For AlF3 (ReO3 type), the biaxial strain in the (001) plane is varied until the mean nearest-neighbour distance equals 1.781 Å within 0.002 Å. All runs use PBEsol in Quantum ESPRESSO. Only the settings -3, -2, -1 and 0 % can be used for runs.

First, 0 % is tried, giving 1.807 Å.

So far the result is too high. It is known that stretching a crystal usually moves its atoms apart. The next setting was therefore -2 %, which gave 1.782 Å.

With this, the target of 1.781 Å is matched within the tolerance. The search ends here.